# Searching crystals of space group P6_3mc that contain carbon for a given band gap

Among 8 crystals of space group P6_3mc that contain carbon, we look for one with a band gap of 3.25 eV ± 0.08 eV. Candidates are calculated one by one with HSE06@PBE in GPAW 26.7.0. Before these calculations, each structure was relaxed with PBEsol.

Already known for every candidate is its mean atomic mass:

```
candidate,mean atomic mass (u)
SiCO4,17
NbGaC2,47
ZrC,52
Al5C3N,21
Ga5C3N,44
Si2PbC3,50
NbInC2,58
GeSiC2,31
```

For crystals of space group P6_3mc that contain carbon, a higher mean atomic mass has mostly gone with a smaller band gap in earlier results, and the choice follows this.

Starting with ZrC, the calculation gives 1.23 eV. The result is below the target. A lower mean atomic mass is needed, so Ga5C3N (44 u) comes next and gives 1.32 eV. The value falls short of the target, so the choice moves to a lower mean atomic mass. GeSiC2 (31 u) gives 3.24 eV. The search is over: this is the crystal sought. Total: three runs.